# Finding a wanted change in volume per atom among point defects in crystals that contain niobium

The task is to identify, from 11 point defects in crystals that contain niobium, a crystal whose change in volume per atom equals −1.63 % within 0.09 %. I proceed candidate by candidate, calculating the change in volume per atom with PBE+D3(BJ) in VASP. For each candidate I already have the distance to the site's neighbours from previous calculations, which the following table lists.

\begin{tabular}{lrrr}
\hline
candidate & crystal structure & defect & mean distance to neighbours (Å) \\
\hline
TaNbTe2Se2 & P-6m2 & 11.1\% In & 2.77 \\
NbWSeS3 & P3m1 & 16.7\% Br & 2.66 \\
NbS2 & R3m & 12.5\% Cl & 2.56 \\
NbWTeSe3 & Pm & 16.7\% P & 2.45 \\
NbMo3Se4S4 & P3m1 & Br-doped, cell of 36 atoms & 2.60 \\
NbSnS4 & P-3m1 & Br-doped, cell of 24 atoms & 2.79 \\
NbMoTe2Se2 & P-6m2 & 25\% V & 2.54 \\
NbVS4 & P-6m2 & Co-doped, cell of 24 atoms & 2.31 \\
NbWSe2S2 & P-6m2 & Br-doped, cell of 24 atoms & 2.62 \\
NbW3S8 & P-6m2 & P-doped, cell of 36 atoms & 2.42 \\
NbSnSeS3 & P3m1 & W-doped, cell of 24 atoms & 2.49 \\
\hline
\end{tabular}

In earlier results for point defects in crystals that contain niobium, the distance to the site's neighbours and the change in volume per atom have mostly risen together, a larger distance to the site's neighbours going with a larger change in volume per atom. I follow this trend in picking the next candidate. The search starts with NbMoTe2Se2 with 25% V. Its change in volume per atom is −0.78 %. Too high. The next choice is therefore NbWTeSe3 with 16.7% P, with a smaller distance to the site's neighbours of 2.45 Å. Its result is −1.32 %. A linear estimate from the last two results places the target near a distance to the site's neighbours of 2.40 Å. The closest remaining candidate is P-doped NbW3S8 (2.42 Å), which gives −0.25 %. The result for P-doped NbW3S8 does not follow the rule of thumb and lies further from the target. The distance to the site's neighbours is therefore not the only factor, and I continue. Since the value exceeds the target, the next candidate should have a smaller distance to the site's neighbours. I chose Co-doped NbVS4 (2.31 Å) and obtained −1.62 %. This is the crystal I was looking for, so the search ends here, after four runs.